The question is which of 17 crystals of space group C2/c has a formation energy of -2.57 eV/atom, to within 0.09 eV/atom. We answer it with MACE-MPA-0 calculations in MACE, one candidate at a time. We collect the mean nearest-neighbour distance of the candidates, taken from earlier calculations, in the following table.

| candidate | mean nearest-neighbour distance (Å) |
|---|---|
| Al2SiO5 | 1.798 |
| NaSbO2 | 2.081 |
| LiTaGeO5 | 1.847 |
| Ta3WC4 | 2.194 |
| Na2SnO3 | 2.205 |
| NaInSi2O6 | 1.758 |
| Cr2Br5 | 2.533 |
| RbFeS2 | 2.443 |
| Sr2ZnPd2 | 2.854 |
| NiPd3 | 2.661 |
| MgZnSi2O6 | 1.713 |
| LiSbS2 | 2.553 |
| Al2Ni | 2.587 |
| Na2GeO2 | 2.039 |
| Fe4B3 | 1.962 |
| Na2LiAgO2 | 2.129 |
| Mg2ZnO3 | 2.122 |

Among crystals of space group C2/c, a larger mean nearest-neighbour distance mostly goes with a higher formation energy in earlier results. We use this trend to choose the next candidate. We start with Cr2Br5, whose formation energy comes out at -0.75 eV/atom. This is too high, so we turn to a crystal with a smaller mean nearest-neighbour distance: LiTaGeO5, with 1.847 Å, gives -2.49 eV/atom. With this result, the search finds the crystal that matches the target of -2.57 eV/atom.